Which biaxial strain in the (0001) plane brings Al2AsP (P3m1) to the wanted density?

We look for the biaxial strain in the (0001) plane at which the density of Al2AsP (P3m1) reaches 3.077 g/cm³, within 0.004 g/cm³, and answer this with MACE-MPA-0+D3(BJ) calculations in MACE. At present the workflow accepts just the settings -0.75, 0, +0.75 and +1.5 %.

Our first run uses −0.75 % and returns 3.135 g/cm³.

The last run leaves the value too high. It is known that stretching a crystal usually lowers its density. Accordingly, the next run takes +0.75 %, giving 3.075 g/cm³.

The value is close enough to 3.077 g/cm³, so no further runs follow.

We interpolate between the runs and find that 3.077 g/cm³ exactly corresponds to about +0.700 %.